# Finding the biaxial strain in the (010) plane that gives Ga3As2P (Cc) a target minimum direct gap

Question: at which biaxial strain in the (010) plane does the minimum direct gap of Ga3As2P (Cc) reach 0.62 eV, within 0.02 eV? Calculations with PBEsol in GPAW 26.7.0 answer it. Before these calculations, all structures had been relaxed with r2SCAN. Runs are available only at 0, +0.75, +1.5 and +2.25 %.

First run: +2.25 %, giving 0.48 eV. The first run sat at an extreme setting and came out too low. That leaves settings on one side only. +1.5 % is next. It gives 0.62 eV. That is close enough to 0.62 eV. Search done after two runs.